### Adjusting biaxial strain in the (001) plane to reach a chosen volume per atom in Ni4Si3Ge (P2_1)

Goal: a volume per atom of 12.694 Å³ (tolerance 0.020 Å³) for Ni4Si3Ge (P2_1), by adjusting the biaxial strain in the (001) plane. Method: PBE in CP2K. The available settings are limited to -4.5, -3, -1.5 and 0 %, and I have no runs at any other value.

I started at −3 % and obtained 12.461 Å³.

So far the result is too low. It is known that stretching a crystal usually gives it more volume. On that basis I continued with −1.5 %, which gave 12.557 Å³.

A straight line through the last two runs reaches the target at about +0.6 %. The nearest available setting is 0 %, which gave 12.687 Å³.

The result lies within the tolerance of the target, so no further runs are needed.